# Among crystals of four elements, a crystal with the wanted effective hole mass

Which of these 9 crystals of four elements has an effective hole mass of 0.26 mₑ, to within 0.03 mₑ? We work through them one at a time with LDA in VASP. Earlier calculations give the band gap for each candidate, as listed below.

| candidate | structure | band gap (eV) |
|---|---|---|
| MgZnCd4Se6 | Pm | 0.8 |
| NaLiZn3Te4 | F-43m | 1.2 |
| MgZnGe2As4 | I-4 | 0.3 |
| LuScTa2O8 | I-4m2 | 3.9 |
| LaYAl2O6 | R32 | 4.5 |
| Mg6Te3SeS2 | Cm | 2.0 |
| Mg3Cd5Te6Se2 | R3m | 0.5 |
| YScAl2N4 | P2/m | 0.5 |
| Li2In2Se3S | C2 | 1.7 |

For crystals of four elements, earlier results show an effective hole mass that is mostly larger where the band gap is larger. We let this guide which candidate to try.

1. First up is Li2In2Se3S, with a result of 0.42 mₑ.
2. To bring the value down we choose a smaller band gap: NaLiZn3Te4 has 1.2 eV and gives 0.25 mₑ.

The result lies within the tolerance, so this crystal is the one we wanted.